The lattice parameter a of Y3AlN (Pm-3m) is to be brought to 4.782 Å, within 0.007 Å, by adjusting the share of Y replaced by Lu. All runs use MACE-MPA-0 in MACE. The runs were restricted to 0, 66.7, 83.3 and 100 %, and no other settings can be evaluated.

The first run, at 100 %, gives 4.641 Å. An extreme setting was used for the first run, and the resulting value fell short of the target. The remaining settings all lie on one side of it. Of these, 83.3 % came next and gave 4.665 Å. The straight line through the previous two results meets the target at about 2 %. Taking the nearest available setting, 0 %, the value obtained is 4.786 Å. This lies within the tolerance, and the search ends here.